We want to find the strain along [001] under uniaxial stress at which the transverse strain of Ga2CdS4 (spinel) reaches -0.586 %, within 0.100 %. To answer this, we run r2SCAN calculations in VASP 6.6.1. For this question, results are available only for -2.4, -1.2, +1.2 and +2.4 %.

We start with +2.4 % and obtain -1.022 %.

The result is too low. Physics helps with the next choice here: a crystal that is stretched in one direction usually shrinks across it. Following this, we move to +1.2 %, which gives -0.518 %. With this, the target of -0.586 % is met within the tolerance, and we stop.